The question was which of 12 films that contain sodium had an ionisation energy of 5.53 eV, within 0.10 eV. The ionisation energy was calculated for one candidate at a time with HSE06@PBE in GPAW 26.7.0. The crystal structures had been relaxed with PBE before these calculations were made. For each candidate, the band gap from earlier calculations is collected in the table below.

```
candidate,crystal structure,film,band gap (eV)
NaBiTe2(11-20),R-3m,4.5 Å,2.168
Na2Ag4Te3(110),–,"8 Å, Ag at the surface",0.953
NaAlAsI(110),Fmmm,8.8 Å,1.257
NaLiAl2S4(11-20),P3m1,9.6 Å,3.397
NaS(11-20),P6_3/mmc,6.8 Å,2.322
NaBr(001),rock salt,12.1 Å,5.284
Na2Li4Te3(110),–,"8 Å, Li at the surface",2.801
NaBiO2(001),C2/c,7.2 Å,2.205
Na2Nb2SeO5(10-11),–,"9 Å, Se at the surface",3.802
NaNbS2(10-10),P6_3/mmc,5.9 Å,0.586
NaGe2N3(110),Cmc2_1,15.1 Å,3.200
NaF(001),rock salt,4.7 Å,7.540
```

Among films that contain sodium, earlier results had shown that a larger band gap was mostly accompanied by a higher ionisation energy. I used this to choose the next candidate.

1. For the first candidate, NaF(001), the calculation gave an ionisation energy of 8.60 eV.
2. To bring the value down, the search moved to a smaller band gap: Na2Li4Te3(110), with 2.801 eV, gave 5.51 eV.

This was the crystal that had been sought, and the search ended there.